The question is at which biaxial strain in the (001) plane the band gap of ZrHfO4 (Pc) reaches 4.59 eV, within 0.01 eV. Calculations with r2SCAN in GPAW answer it. The permitted settings are -2.4, -1.6, -0.8 and 0 %. Runs at other settings are not possible.

Run one is at 0 %. It gives 4.45 eV.

The first setting tried was the outermost one available. The value it produced was too low. Only one direction is left open. The next run uses -1.6 % and returns 4.59 eV. This value counts as a match for the target of 4.59 eV. The search ends here.